The task is to find which of 14 crystals with the zinc-blende structure has a band gap of 1.69 eV, within 0.08 eV. We calculate the band gap one candidate at a time with WC in FLEUR MaX-R8.1. The structures are relaxed with r2SCAN first and then used as they are. We have the mean atomic mass for all candidates in advance, as listed here.

```json
[
  {"candidate": "CdSe", "mean atomic mass (u)": 95.7},
  {"candidate": "BP", "mean atomic mass (u)": 20.9},
  {"candidate": "ZnO", "mean atomic mass (u)": 40.7},
  {"candidate": "TaGe", "mean atomic mass (u)": 126.8},
  {"candidate": "BN", "mean atomic mass (u)": 12.4},
  {"candidate": "ZnS", "mean atomic mass (u)": 48.7},
  {"candidate": "GaGe", "mean atomic mass (u)": 71.2},
  {"candidate": "SnC", "mean atomic mass (u)": 65.4},
  {"candidate": "GaAs", "mean atomic mass (u)": 72.3},
  {"candidate": "GeSn", "mean atomic mass (u)": 95.7},
  {"candidate": "BSb", "mean atomic mass (u)": 66.3},
  {"candidate": "BAs", "mean atomic mass (u)": 42.9},
  {"candidate": "GaN", "mean atomic mass (u)": 41.9},
  {"candidate": "HgSe", "mean atomic mass (u)": 139.8}
]
```

Among crystals with the zinc-blende structure, those with a higher mean atomic mass mostly have a smaller band gap, according to earlier results. We use this to choose the next candidate.

The search begins with GeSn. Its band gap comes out at 0.00 eV.

The value undershoots, so we select GaN, whose mean atomic mass of 41.9 u is lower. This gives 1.66 eV.

This crystal meets the target of 1.69 eV, so the search ends after two runs.